Exercise: at which share of Zr replaced by Ta does the lattice parameter c of ZrB2 (P6/mmm) reach 3.4546 Å, within 0.0100 Å? Calculations with PBE in GPAW 26.7.0 answer this. Only the settings 0, 33.3, 66.7 and 100 % can be used for runs.

The first run, at 100 %, gives 3.3327 Å. Too low already at the end setting: this leaves only the settings on one side. Trying 33.3 % next gives 3.4610 Å. This is within the tolerance, and the search stops here, after two runs.